Searching crystals of space group C2 that contain tellurium for a wanted density

We search 16 crystals of space group C2 that contain tellurium for a density of 6.38 g/cm³. The tolerance is 0.10 g/cm³. Candidates are calculated one at a time with PET-MAD-S 1.6 in UPET. We already know the mean atomic mass of every candidate. It is listed below:

```
candidate,mean atomic mass (u)
MgAlInTe2S2,69.3
Cd2Hg3Te4Se,141.6
Mg4CdHg5Te10,124.4
In2Cu2Te3S,96.4
GaIn3Te2Se2,103.4
Zn6Te4SeS,84.5
Mg2ZnCd2HgTe6,108.8
CuAg3Hg2Sn2Te8,127.9
In2Ag2Te3Se,113.4
AlInCdTe2S2,81.9
In2Ag2TeS3,83.6
CdHg2Te3,149.4
ZnAlInTe2S2,75.2
In2Cu2TeSe2S,84.3
AlInHgTe2S2,94.5
Zn2GaIn3Te8,111.8
```

The trend holds within crystals of space group C2 that contain tellurium. Earlier results link a higher mean atomic mass to a higher density in most cases. So the mean atomic mass guides the choice. We start with Mg4CdHg5Te10. The result is 5.95 g/cm³. The last result is too low. So the next candidate has a higher mean atomic mass: Cd2Hg3Te4Se, at 141.6 u. It gives 6.89 g/cm³. Drawing a straight line through the last two results gives about 132.3 u for the mean atomic mass. Of those left, CuAg3Hg2Sn2Te8 (127.9 u) is nearest: 6.42 g/cm³. That crystal meets the target of 6.38 g/cm³. The search ends after three runs.